## Searching among sheets that contain silicon for a given ionisation energy

The problem is to find which of 9 sheets that contain silicon has an ionisation energy of 7.17 eV, within 0.07 eV. The ionisation energy is calculated with PBE+D3(BJ) in GPAW, for one candidate at a time. For each candidate, the mean nearest-neighbour distance has already been calculated. The table gives these values.

```
candidate,form,mean nearest-neighbour distance (Å)
SiGe5P6,single layer,2.334
Nb4SiTe4,single layer,2.680
SiSn3S8,single layer,2.443
SiGe2P3,2 layers,2.319
Cr2SiGeTe6,single layer,2.555
SiGeP2,2 layers,2.306
Si2CO2,3 layers,1.726
CrSiTe3,2 layers,2.520
SiP2,3 layers,2.259
```

The choice is guided by a tendency seen in earlier results for sheets that contain silicon: a larger mean nearest-neighbour distance mostly goes with a lower ionisation energy.

The first calculation, for Cr2SiGeTe6, yields an ionisation energy of 4.83 eV.

This is too low, so a crystal with a smaller mean nearest-neighbour distance is taken next: SiP2, with a mean nearest-neighbour distance of 2.259 Å. It gives 5.12 eV.

As the result is too low, we proceed to Si2CO2, whose mean nearest-neighbour distance of 1.726 Å is smaller. The calculation gives 7.21 eV.

This meets the requirement, and the search is complete after three runs.